Target: a density of 5.682 g/cm³ for Ag2As2Te3S3 (Cm), within 0.010 g/cm³. To get there, the share of Te replaced by Se is changed and each run is calculated in GPAW 26.7.0 with PBEsol. Runs can be done only at 0, 33.3, 66.7 and 100 %.

Run 1, at 0 %, yields 5.718 g/cm³. Too high on the first run, which already used an extreme setting. The remaining choices all lie on one side. Trying 66.7 %: 5.420 g/cm³.

Results at 0 % and 66.7 % lie on either side of the target. Next, 33.3 %: 5.685 g/cm³. Close enough to 5.682 g/cm³. Stopped after three runs.